Which of 15 crystals that contain magnesium has a Young's modulus of 37 GPa, within 5 GPa? To answer this, candidates are calculated one after another using SevenNet-l3i5 in SevenNet 0.13.0. The candidates and their formation energy, as obtained in earlier calculations, are tabulated below.

```
candidate              formation energy (eV/atom)
MgSnAs2 (P3m1)                             -0.278
MgZnAl4Se8 (F-43m)                         -0.879
Mg3Al2O6 (R3m)                             -2.742
MgZnO2 (Pmn2_1)                            -2.023
Mg2GeSnS6 (R3)                             -0.671
MgGaInO4 (R3m)                             -2.007
Mg2Hf3O8 (P6_3mc)                          -3.210
MgAl2O4 (spinel)                           -2.983
MgGeN2 (P3m1)                              -0.411
MgAg2SnS4 (Ama2)                           -0.541
MgSiAs2 (I-42d)                            -0.314
LaLuMgGe2 (Cmmm)                           -0.730
MgPtSb (half-Heusler)                      -0.718
Mg4Ga2O7 (P6_3/mmc)                        -2.308
Mg6TeS5 (P3m1)                             -1.300
```

Previous results show a tendency, within crystals that contain magnesium, for a higher formation energy to go with a lower Young's modulus. This informs the order in which candidates are examined.

The search starts with Mg2Hf3O8, which gives 151 GPa.

The result lies above the target. The next choice, MgZnAl4Se8, has a higher formation energy of -0.879 eV/atom and gives 71 GPa.

Since the result is above the target, MgSnAs2 is chosen next for its higher formation energy of -0.278 eV/atom. Its result is 39 GPa.

This is the crystal that was sought, and the search ends here.